The goal is a mean nearest-neighbour distance of 2.3762 Å, within 0.0400 Å, and the candidates are 11 crystals that contain silicon. Calculations with MACE-MPA-0 in MACE are done for one candidate at a time. The known mean atomic mass of all candidates is listed below.

```
candidate,structure,mean atomic mass (u)
PdSi,Pmmn,67
Si2GeO6,C222,25
TaVWSi6,I4mm,65
TiW2Si2C5,R3m,53
SiGe,Imm2,50
WSiGe,Fdd2,95
Hf2TiSi3O12,P2,38
Pd3PtSi8,C2/m,62
Si2GeSn2C3,Fmm2,50
SrTaRu2Si2,P4mm,88
MoSi,P2_13,62
```

In earlier results for crystals that contain silicon, the mean atomic mass and the mean nearest-neighbour distance mostly rise together, so that a higher mean atomic mass tends to mean a larger mean nearest-neighbour distance. The candidates are picked with this in mind.

A first calculation for WSiGe gives a mean nearest-neighbour distance of 2.5912 Å. Since the value is too high, the next choice is SrTaRu2Si2, with a lower mean atomic mass of 88 u. The result is 2.5861 Å. That is too high. A candidate with a lower mean atomic mass is needed, so PdSi (67 u) comes next and gives 2.5047 Å. A linear estimate from the last two results places the target near a mean atomic mass of 34 u. The closest remaining candidate is Hf2TiSi3O12 (38 u), which gives 1.6973 Å. That is too low. A candidate with a higher mean atomic mass is needed, so Pd3PtSi8 (62 u) comes next and gives 2.4056 Å. This is the crystal the search was looking for.